Screening crystals of space group Cm for a target Young's modulus

Here is how I searched 9 crystals of space group Cm for a Young's modulus of 58.64 GPa, within 6.00 GPa. The runs used PET-MAD-S 1.6+D3(BJ) in UPET 0.3.1, one candidate at a time. Below is what earlier calculations give for the mean nearest-neighbour distance of each candidate.

\begin{tabular}{lr}
\hline
candidate & mean nearest-neighbour distance (Å) \\
\hline
Hf2TiSi3C6 & 1.940 \\
Ga2In4Se5S & 2.515 \\
Cd3Br5Cl & 2.724 \\
AlGa3P2N2 & 2.039 \\
In6SbAsP4 & 2.571 \\
Ga2In3Sb5 & 2.710 \\
BiSb3Te3Se3 & 2.859 \\
WMoTeS3 & 2.450 \\
Sc4AlIn3N8 & 2.196 \\
\hline
\end{tabular}

The choice follows a trend seen for crystals of space group Cm: where the mean nearest-neighbour distance is larger, the Young's modulus is mostly lower.

1. First up was Sc4AlIn3N8. The result was 340.26 GPa.
2. The result was above the target. So I went to a larger mean nearest-neighbour distance and chose Cd3Br5Cl (2.724 Å). That gave 27.72 GPa.
3. A linear estimate from the last two results points to a mean nearest-neighbour distance near 2.672 Å. The closest remaining candidate is Ga2In3Sb5 (2.710 Å). The result was 60.79 GPa.

This one fits, so I stopped here.